We calculate the Young's modulus of 14 crystals of space group R-3m one by one with PET-OMAD-S in UPET until one reaches 407 GPa within 20 GPa.

The following table shows the mean nearest-neighbour distance of each candidate, taken from earlier calculations.

```
candidate   mean nearest-neighbour distance (Å)
Li3In2                                     2.82
RbScSe2                                    2.88
Sn4TeS3                                    2.91
Mg8Te3Se4S                                 2.77
ZrSn3Te8                                   2.91
Sr2Zn4InTl                                 3.04
Zr2VB6                                     1.99
Al2CS                                      2.21
Ti2Ta2VC5                                  2.15
Bi4S3                                      2.87
Rh                                         2.66
AuPd4                                      2.74
Li                                         3.05
BaZn                                       3.46
```

Among crystals of space group R-3m, a larger mean nearest-neighbour distance mostly goes with a lower Young's modulus, according to earlier results. The search uses this to pick the next candidate.

We begin with AuPd4, which gives 104 GPa. The result is too low. A smaller mean nearest-neighbour distance points to Zr2VB6, with 1.99 Å, and the calculation gives 480 GPa. From a linear estimate through the last two results, the target lies at a mean nearest-neighbour distance of about 2.14 Å. The closest remaining crystal, Ti2Ta2VC5 (2.15 Å), gives 427 GPa. The value lies within the tolerance, so this is the crystal in question and no further candidates need checking.